# A target density for Sc2GeTe2Se2 (R3m): search over the pressure

The task is set for Sc2GeTe2Se2 (R3m). At which pressure does its density come to 5.61 g/cm³, within 0.02 g/cm³? Calculations with PBE+D3(BJ) in VASP are used to answer this. No settings other than 0, 1, 2 and 3 GPa can be used for the runs.

At 0 GPa, a first value of 5.12 g/cm³ is obtained. 2 GPa is chosen next. The reason is that the current value is too low and pressure raises the density. The run at 2 GPa gives 5.46 g/cm³. A straight line through the last two runs reaches the target at about 2.9 GPa. The nearest available setting is 3 GPa. It gives 5.60 g/cm³. This lies within the tolerance of the target. The search is finished after three runs.